Which biaxial strain in the (001) plane brings IrMoO5 (Amm2) to the wanted density?

At which biaxial strain in the (001) plane does the density of IrMoO5 (Amm2) come to 6.413 g/cm³, within 0.020 g/cm³? We run MACE-MPA-0 calculations in MACE to find out. We restrict the search to 0, +1.2, +2.4 and +3.6 %, since the setup allows runs at these settings only.

The first result is 6.059 g/cm³, at +3.6 %. The current value is too low, and stretching a crystal usually lowers its density. The next run therefore uses +2.4 % and returns 6.178 g/cm³. A straight line through the last two runs reaches the target at about 0.0 %. The nearest available setting is 0 %, and it gives 6.412 g/cm³. The value is close enough to 6.413 g/cm³, so no further runs follow.